What strain along [001] under uniaxial stress gives ZrNbPb2O6 (P4/mmm) the wanted density

I search for the strain along [001] under uniaxial stress that gives ZrNbPb2O6 (P4/mmm) a density of 8.37 g/cm³ (tolerance 0.01 g/cm³), calculating with PBEsol in Quantum ESPRESSO 7.5. The settings available to me are 0, +1, +2 and +3 %, and no others.

I start at 0 %, which gives 8.42 g/cm³. Stretching a crystal usually lowers its density. With the current value too high, that points me to +1 %, and the run there gives 8.37 g/cm³. That is within the tolerance, so I stop here after two runs.